Among 10 sheets that contain zirconium, a crystal with a band gap of 1.37 eV, within 0.04 eV, was sought. Candidates were calculated one after another using PBE+D3(BJ) in VASP 6.6.1. The following values of mean nearest-neighbour distance, one per candidate, came from earlier calculations.

| candidate | form | mean nearest-neighbour distance (Å) |
|---|---|---|
| ZrSnN2Cl2 | 2 layers | 2.32 |
| ZrS2 | parallel, S over S | 2.56 |
| ZrHf4S10 | 2 layers | 2.54 |
| ZrHfTi2Se8 | single layer | 2.59 |
| Zr2TiSe3S3 | 2 layers | 2.51 |
| ZrSnTe2Se2 | 2 layers | 2.78 |
| ZrTiSn2S8 | single layer | 2.48 |
| ZrPdWS6 | 2 layers | 2.40 |
| ZrSn2S6 | single layer | 2.57 |
| ZrTeSe | parallel, Se over Zr | 2.75 |

For sheets that contain zirconium, earlier results indicated that band gap mostly fell as mean nearest-neighbour distance rose, with a larger mean nearest-neighbour distance giving a smaller band gap. Candidates were chosen accordingly.

Starting with ZrSnTe2Se2, the result was 0.00 eV. The result was below the target, so the next candidate had a smaller mean nearest-neighbour distance. This was ZrPdWS6 (2.40 Å), which gave 0.00 eV. Being too low, the value called for a crystal with a smaller mean nearest-neighbour distance. ZrSnN2Cl2, at 2.32 Å, was chosen and gave 1.35 eV. This crystal was within the tolerance of the target, and the search ended after three runs.